A screen of films with (100) faces for a chosen electron affinity

The task was to find a crystal with an electron affinity of 2.898 eV, within 0.090 eV, among 15 films with (100) faces. Calculations used r2SCAN in VASP 6.6.1, one crystal after another. Earlier work had computed the band gap for all candidates. The values follow.

| candidate | crystal structure | film | band gap (eV) |
|---|---|---|---|
| SiGe(100) | Ama2 | 7.8 Å, H-capped | 1.39 |
| BPS4(100) | I-4 | 13.2 Å | 2.42 |
| AlGa2P3(100) | C2 | 17.3 Å | 1.44 |
| La2SbTe3(100) | P4/nmm | 8.8 Å | 0.37 |
| YScInN3(100) | C2/m | 9.8 Å | 1.09 |
| Sr2ZrTiO6(100) | I4/m | 11.2 Å | 3.43 |
| Ga2Te5(100) | I4/m | 11.8 Å | 1.19 |
| InHO2(100) | Pmn2_1 | 10.0 Å | 2.17 |
| ZnSiN2(100) | Pna2_1 | 10.5 Å | 2.42 |
| SrBrF(100) | P4/nmm | 6.3 Å | 4.43 |
| YSc4N5(100) | C2/m | 14.1 Å | 0.57 |
| Cd5Se4S(100) | Imm2 | 6.5 Å | 1.93 |
| NaNO2(100) | Imm2 | 5.3 Å | 2.62 |
| Al2InSbAs2(100) | Imm2 | 6.3 Å | 0.38 |
| GaIn4Sb5(100) | I-4m2 | 7.0 Å | 0.35 |

Among films with (100) faces, a larger band gap had mostly gone with a smaller electron affinity in earlier results. We used this to choose.

1. Al2InSbAs2(100) was calculated first. The electron affinity was 4.775 eV.
2. Too high. The next candidate needed a larger band gap. BPS4(100) had 2.42 eV and gave 3.370 eV.
3. A linear estimate placed the target at a band gap of about 3.11 eV. Among the remaining crystals, Sr2ZrTiO6(100) was closest at 3.43 eV. It came out at 2.917 eV.

This was the crystal we were looking for. The search stopped.